At what pressure does the mean nearest-neighbour distance of SiGe6C5 (Cm) come to 1.8693 Å, within 0.0020 Å? Calculations with r2SCAN in the unnamed plane-wave code will settle this. It is worth stating the constraint explicitly: the only settings available for runs are 0, 4, 8 and 12 GPa.

The first run, at 0 GPa, gives 1.9066 Å. The value so far is too high. Since pressure usually brings the atoms closer together, the next setting should lie on the side this indicates, and so we take 8 GPa, which gives 1.8814 Å.

If we draw a straight line through the last two points, it meets the target near 11.8 GPa. We take 12 GPa, the closest setting we have, and obtain 1.8684 Å. The result is close enough to the target of 1.8693 Å, and no further runs are needed.

The following table gathers the runs from the preceding steps, kept in their original order.

| pressure (GPa) | mean nearest-neighbour distance (Å) |
|---|---|
| 0 | 1.9066 |
| 8 | 1.8814 |
| 12 | 1.8684 |